# Locating a desired formation energy among crystals of space group P4/mmm

Which of 10 crystals of space group P4/mmm comes to a formation energy of −0.390 eV/atom, within 0.090 eV/atom? Calculations with RPA@r2SCAN in VASP 6.6.1, made one candidate at a time, answer this. The crystal structures were relaxed beforehand with a different method, r2SCAN. The search draws on the known mean atomic mass of each candidate, given in this table.

```
candidate	mean atomic mass (u)
In2SeS	85.2
CaCdO2	46.1
SrCdO2	58.0
Pt2SeO	121.3
MgCdO2	42.2
Cr5Mo3	68.5
AlNi2Cu	52.0
CaMnO2	31.8
Al4CuIr	60.6
Pt2SeS	125.3
```

Among crystals of space group P4/mmm, a higher mean atomic mass has mostly gone with a higher formation energy in earlier results. This guided the choice of candidates. I began with MgCdO2, which gave −2.014 eV/atom. The value was too low. Cr5Mo3 has a higher mean atomic mass (68.5 u) and gave 0.070 eV/atom. From the last two results, a linear estimate pointed to a mean atomic mass of about 62.7 u. Among the remaining candidates, Al4CuIr was closest, with 60.6 u, and its result was −0.440 eV/atom. With this result inside the tolerance, this crystal is the one sought, found after three runs.